At what pressure does the density of Si2SnO6 (C2) reach 3.97 g/cm³, within 0.03 g/cm³? To be settled by PBE calculations in CP2K. Only 0, 1.5, 3 and 6 GPa can be run, and nothing else is available.

First run at 0 GPa: 3.46 g/cm³. As the value is too low and pressure raises the density, the search moves to 3 GPa. This gives 3.74 g/cm³. A straight line through the last two runs reaches the target at about 5.5 GPa. Nearest available setting is 6 GPa, which gives 3.96 g/cm³. This is close enough to 3.97 g/cm³, so the search ends here, after three runs.

The table below gives every run, in the order carried out.

| pressure (GPa) | density (g/cm³) |
|---|---|
| 0 | 3.46 |
| 3 | 3.74 |
| 6 | 3.96 |